This search covers 11 crystals that contain thallium. The target is a shear modulus of 13.6 GPa, with a tolerance of 1.0 GPa, and I calculate the candidates singly with MACE-MPA-0 in MACE. For each candidate, the volume per atom from earlier calculations is listed below.

```
candidate	volume per atom (Å³)
Y2InTl5 (I4/mmm)	26.94
Sr2Tl2CuO6 (Cmce)	15.11
La2Tl2Sb2O (Imm2)	29.00
YTl3 (Cu3Au type)	27.28
Ba2TlRuO6 (Fm-3m)	15.20
RbYb2TlSe2S2 (R3m)	27.94
TlAg3Se2 (C2/m)	24.89
Tl2SnBiAsS6 (P3)	27.93
NaLi2TlTe3 (P4/mmm)	33.49
CsRbTl2Bi4O8 (C2)	25.95
ZnTl2SiS4 (C2/m)	23.04
```

Among crystals that contain thallium, earlier results show that a larger volume per atom mostly goes with a lower shear modulus. I let this guide which candidate to try. First I calculated Sr2Tl2CuO6, and the shear modulus is 38.8 GPa. The value is above the target. I therefore chose TlAg3Se2, with its larger volume per atom of 24.89 Å³, and got 8.7 GPa. From a linear estimate over the last two runs, the volume per atom should be about 23.30 Å³. The closest remaining candidate is ZnTl2SiS4 at 23.04 Å³, which gives 13.7 GPa. I therefore ended the search here, since this is the crystal I set out to find.